Which of the 10 crystals of space group R-3m that contain boron reaches a longitudinal speed of sound of 10.15 km/s, within 0.10 km/s? The candidates are calculated in turn with PBEsol, using Quantum ESPRESSO. The table below lists the candidates together with their mean atomic mass, which is already known.

```
candidate,mean atomic mass (u)
Ti2AlB6,20.84
V2MoB6,29.19
TaV2B6,38.63
Ta2VB6,53.08
Zr2TaB6,47.58
Zr2TiB6,32.80
Ta2MoB6,58.08
Sc2ZrB6,27.33
Hf2VB6,52.53
TaMo2B6,48.63
```

For crystals of space group R-3m that contain boron, earlier results indicate that a higher mean atomic mass mostly goes with a lower longitudinal speed of sound, and the choice of candidates is guided by this.

Starting with Ta2MoB6, the longitudinal speed of sound is found to be 7.29 km/s.

This is too low, so a crystal with a lower mean atomic mass is chosen next: Zr2TiB6, with a mean atomic mass of 32.80 u. It gives 10.08 km/s.

Since this is within the tolerance, this crystal is the one that was looked for.